Identifying a crystal with a given Drude plasma energy among crystals that contain hafnium

The target is a Drude plasma energy of 3.375 eV ± 0.200 eV. Among 13 crystals that contain hafnium, candidates are calculated one by one using PBE (Quantum ESPRESSO). For each candidate, the Fermi velocity is available from earlier calculations and is given in the table below.

\begin{tabular}{lrr}
\hline
candidate & structure & mean Fermi velocity (×10⁵ m/s) \\
\hline
HfCoSi & half-Heusler & 1.79 \\
ZrHf & WC type & 3.16 \\
HfTaC2 & P4/mmm & 7.91 \\
ZrHfGe2 & P4/mmm & 4.06 \\
HfN & rock salt & 10.56 \\
Zr3Hf & Cu3Au type & 4.35 \\
Hf2AlCu & P3m1 & 3.23 \\
Hf2CN & P4/mmm & 8.99 \\
Hf2CN & R-3m & 8.95 \\
HfH2 & I4/mmm & 4.77 \\
HfMoSi & half-Heusler & 2.42 \\
ZrHfN2 & P-6m2 & 5.67 \\
HfWCN & P3m1 & 3.52 \\
\hline
\end{tabular}

Candidates are ordered using a trend found earlier for crystals that contain hafnium, in which a higher Fermi velocity mostly goes with a higher Drude plasma energy. The search starts with Hf2CN (R-3m): 6.767 eV. This is above the target, so the next candidate has a lower Fermi velocity: Zr3Hf, with a Fermi velocity of 4.35 ×10⁵ m/s. It gives 6.170 eV. The next candidate, HfCoSi, has a lower Fermi velocity of 1.79 ×10⁵ m/s, chosen because the last result was too high. Its result is 2.990 eV. The last two points, taken as linear, give a Fermi velocity of about 2.10 ×10⁵ m/s for the target. The nearest remaining candidate, HfMoSi with 2.42 ×10⁵ m/s, gives 2.682 eV. For HfMoSi, the deviation from the target increased against expectation. Fermi velocity alone does not determine the outcome. Since the value is too low, we choose HfWCN, with a higher Fermi velocity of 3.52 ×10⁵ m/s. The calculation gives 3.590 eV. From a linear fit to the last two results, the target corresponds to a Fermi velocity near 3.26 ×10⁵ m/s. Hf2AlCu, at 3.23 ×10⁵ m/s, is calculated next: 3.425 eV. The crystal therefore matches the target of 3.375 eV within tolerance, after six runs.